I want to find the biaxial strain in the (010) plane at which SiGe7 (Cm) has a strain normal to the plane of 1.049 %, within 0.200 %. For this I use PET-OMAD-S in UPET 0.3.1. For this question I work with the settings -2, -1, +1 and +2 % only, because those are the ones at which a run can be done.

I begin at -2 %, which gives 1.411 %. The current result is too high. I use the fact that a crystal that is stretched in a plane usually gets thinner across it, so +1 % is the natural next step. It gives -0.510 %. The linear estimate from the last two runs is about -1.4 %. The nearest setting I can use is -1 %, and there I obtain 0.661 %. I cannot reach 1.049 % with the settings available. The neighbours -2 % and -1 % bracket it without either being within the tolerance. My best choice is -2 %, with 1.411 %, and a straight line between the two results suggests about -1.5 %.